From a set of 14 crystals that contain oxygen, a crystal with a density of 7.13 g/cm³, within 0.20 g/cm³, is to be found. For this, WC calculations in GPAW are carried out on one candidate after another. For all candidates, the mean atomic mass is available beforehand, as listed below.

| candidate | structure | mean atomic mass (u) |
|---|---|---|
| Mg3ZnO4 | P4/mmm | 25.29 |
| CaTaNO2 | P4mm | 53.41 |
| CaCo2O4 | spinel | 31.71 |
| K2TaNbO6 | P4/mmm | 44.80 |
| Ca3PbO | Pm-3m | 68.69 |
| Lu2SeO2 | P-3m1 | 92.18 |
| Bi2TeO2 | I4/mmm | 115.51 |
| HfO2 | fluorite | 70.16 |
| ScInO3 | P3m1 | 41.55 |
| YTaO4 | Cmmm | 55.64 |
| Li8HfO6 | R-3 | 22.00 |
| Ba3PbO | Pm-3m | 127.04 |
| YGaO3 | R-3c | 41.33 |
| KNbO3 | Amm2 | 36.00 |

For crystals that contain oxygen, the density is mostly higher where the mean atomic mass is higher, according to earlier results. This relation informs the selection. The first candidate is CaCo2O4, with a calculated density of 4.95 g/cm³. To bring the result up, a candidate with a higher mean atomic mass is needed. The next calculation is for HfO2, with a mean atomic mass of 70.16 u, and gives 10.86 g/cm³. Joining the last two results by a straight line places the target near a mean atomic mass of 45.89 u. Among the candidates left, K2TaNbO6 (44.80 u) is the closest, and its calculation yields 5.87 g/cm³. On a linear estimate from the last two results, the target corresponds to a mean atomic mass of about 51.20 u. The nearest remaining candidate is CaTaNO2, with 53.41 u. It gives 6.77 g/cm³. A linear estimate through the last two points indicates a mean atomic mass of about 56.85 u for the target. The remaining candidate nearest to this is YTaO4, at 55.64 u, which gives 7.04 g/cm³. This lies within the tolerance, and the crystal is accordingly the one being looked for.